# Searching crystals of space group C2/m for a target shear modulus

Our task is to find, among 8 crystals of space group C2/m, a crystal with a shear modulus of 63.4 GPa, within 2.0 GPa. Each candidate is calculated in turn with PET-OMat-S, using UPET. The following table summarises the mean nearest-neighbour distance for all candidates, as obtained in earlier calculations.

| candidate | mean nearest-neighbour distance (Å) |
|---|---|
| MgMnS2 | 2.61 |
| Mn2Al6Cu3Re | 2.58 |
| NbV2RuO8 | 1.97 |
| Co7Rh | 2.48 |
| Li2VGaO4 | 2.06 |
| Ni2CuRu2 | 2.52 |
| FeRu5Sn6 | 2.68 |
| CuAgPd2 | 2.70 |

Within crystals of space group C2/m, earlier results show that a lower shear modulus is mostly found together with a larger mean nearest-neighbour distance, and we let this guide the choice.

The first candidate is Ni2CuRu2, and the calculation gives a shear modulus of 98.2 GPa.

This is too high, so a crystal with a larger mean nearest-neighbour distance is chosen next: FeRu5Sn6, with a mean nearest-neighbour distance of 2.68 Å. It gives 63.3 GPa.

Since this is within the tolerance of the target, this crystal is the one we were looking for.